We look for the share of As replaced by P that gives GaInAs2 (R3m) a density of 5.150 g/cm³, within 0.040 g/cm³. Each run is a MACE-MPA-0 calculation in MACE 0.3.16. Runs were possible at a fixed set of settings only. These were 0, 16.7, 66.7, 83.3 and 100 %.

At 100 %, the calculation gives 4.285 g/cm³. The search began at an extreme setting. The result came out too low. Only settings on one side can raise it, so 66.7 % is next. The new value is 4.629 g/cm³. Draw a straight line through the last two points. It reaches the target near 16 %. At 16.7 %, the nearest option, the result is 5.055 g/cm³. A linear estimate from the last two results points to about 6 %. We run the closest setting, 0 %, and get 5.174 g/cm³. That is within the tolerance, and the search ends.